Matching a target Fermi velocity within a set of crystals of space group P3m1

Among 14 crystals of space group P3m1, we look for a Fermi velocity of 2.6 ×10⁵ m/s, give or take 0.3 ×10⁵ m/s. The candidates are calculated one after another using r2SCAN in VASP 6.6.1.

Earlier work has given us the mean nearest-neighbour distance for all candidates, shown in the following table.

```
candidate  mean nearest-neighbour distance (Å)
InCuSn                                    2.68
InAgSn                                    2.89
CuAg                                      2.61
AlWC2                                     1.98
TiNbC                                     2.16
InAuSn                                    2.81
NbVB                                      2.16
CuAgSnBi                                  2.71
NiWMo                                     2.65
CoCuAuSn                                  2.51
HfWB                                      2.24
NbCrCN                                    2.10
NbWC                                      2.15
RhPbAsP                                   2.42
```

Among crystals of space group P3m1, a larger mean nearest-neighbour distance has mostly gone with a higher Fermi velocity in earlier results, which helps us decide what to try.

For RhPbAsP, the first candidate, we obtain 7.0 ×10⁵ m/s.

We need to come down, so we try a smaller mean nearest-neighbour distance: NbCrCN at 2.10 Å, which gives 2.7 ×10⁵ m/s.

That matches the target of 2.6 ×10⁵ m/s, so this is the crystal we were looking for, found after two runs.